The question here is which biaxial strain in the (001) plane gives Al2RhIr (P4/mmm) a density of 11.213 g/cm³, within 0.020 g/cm³. I calculated it with LDA in GPAW. Runs are possible at -1, 0, +1 and +2 % and at no other settings.

At 0 % the result is 11.133 g/cm³.

The result so far is too low. Since stretching a crystal usually lowers its density, I moved to -1 %, which gives 11.213 g/cm³.

This meets the target of 11.213 g/cm³ within the tolerance, and I stopped after two runs.